The task is to determine the biaxial strain in its plane that brings the ionisation energy of BN (single layer) to 5.894 eV, allowing a deviation of 0.004 eV. Each run is a PBE calculation in CP2K. Consider only 0, +0.8, +1.6 and +2.4 %, since runs at any other setting are not possible here.

At +0.8 %, the calculation yields 5.838 eV. The value is below the target, and a single point gives no direction. We therefore try +1.6 %, which gives 5.868 eV. A linear estimate based on the last two runs gives about +2.29 %. At +2.4 %, the nearest available setting, the result is 5.896 eV. The tolerance is satisfied, and the search is complete.

All runs are tabulated below in the order performed.

| strain (%) | ionisation energy (eV) |
|---|---|
| 0.8 | 5.838 |
| 1.6 | 5.868 |
| 2.4 | 5.896 |